One at a time, candidates from 11 crystals that contain molybdenum are calculated with SevenNet-0 in SevenNet until one shows a maximum zone-centre phonon frequency without LO shift of 465.47 cm⁻¹, within 20.00 cm⁻¹.

The mean atomic mass of each candidate is already known and is listed below.

| candidate | mean atomic mass (u) |
|---|---|
| CoMo2 (I4/mcm) | 83.6 |
| CuPtMo2 (Pmm2) | 112.6 |
| RuWMo2 (Heusler) | 119.2 |
| NbW4Mo2 (Cm) | 145.7 |
| Co6WMo (P4/mmm) | 79.2 |
| CoMo2 (fluorite) | 83.6 |
| HfTiMoN3 (Imm2) | 60.7 |
| W2MoSi6 (Immm) | 70.2 |
| TiNbAlMo (F-43m) | 65.9 |
| TaMoN2 (P-3m1) | 76.2 |
| CrMoC2 (R-3m) | 43.0 |

The choice of candidates rests on earlier results for crystals that contain molybdenum: in these, a higher mean atomic mass usually comes with a lower maximum zone-centre phonon frequency without LO shift.

1. For CoMo2 (fluorite), the first candidate, the calculated maximum zone-centre phonon frequency without LO shift is 150.29 cm⁻¹.
2. To raise the value, a crystal with a lower mean atomic mass is needed. HfTiMoN3, with 60.7 u, gives 473.34 cm⁻¹.

This meets the target: HfTiMoN3 gives 473.34 cm⁻¹, close enough to 465.47 cm⁻¹.